Target: a minimum direct gap of 2.49 eV for Al3InN4 (P-43m), within 0.01 eV. Setting to vary: pressure. Each value is calculated with PBE in GPAW 26.7.0. Only 0, 1.5, 3 and 4.5 GPa can be used as settings.

At 0 GPa, the first run gives 2.40 eV. As the first run was made at an end of the range and fell short, there is just one direction left to explore. Trying 1.5 GPa gives 2.46 eV. The direction is right, so we keep going. At 4.5 GPa, the result is 2.56 eV. The linear estimate from the last two runs is about 2.4 GPa. We take 3 GPa, the closest available setting. The result is 2.51 eV. We stop here with no setting found. The results for 1.5 GPa and 3 GPa lie on either side of 2.49 eV, and no setting lies between them. Both miss the tolerance. The closest result is 2.51 eV, from 3 GPa. The target would be reached at about 2.4 GPa on a straight line.